The aim is to find, among 8 crystals that contain germanium, one with a Young's modulus of 199.75 GPa to within 6.00 GPa. I compute the Young's modulus for one candidate at a time using MACE-MPA-0 in MACE.

I start from the volume per atom values of the candidates, known from earlier calculations and collected in the following table.

```
candidate	structure	volume per atom (Å³)
Co4Ni4Si5Ge3	Pm	12.4
MnCdGeO4	Imma	12.7
Si4Ge3Sn3	Imm2	25.2
Pd3PtSiGe3	Pm	16.1
MgGeBiN	P3m1	22.6
Si7Ge3C4	Imm2	14.2
ZnCu2GeTe4	Ama2	28.3
SiGePb2O8	Cmm2	11.6
```

I guide the selection by a trend seen in earlier results for crystals that contain germanium: a larger volume per atom mostly comes with a lower Young's modulus. A first calculation for ZnCu2GeTe4 yields 47.17 GPa. With the result below the target, I move to MnCdGeO4, whose volume per atom of 12.7 Å³ is smaller. The calculation gives 132.51 GPa. Too low. A crystal with a smaller volume per atom comes next, namely SiGePb2O8 at 11.6 Å³, which gives 202.56 GPa. This crystal matches the target of 199.75 GPa within the tolerance, so it is the one I was looking for. The search took three runs.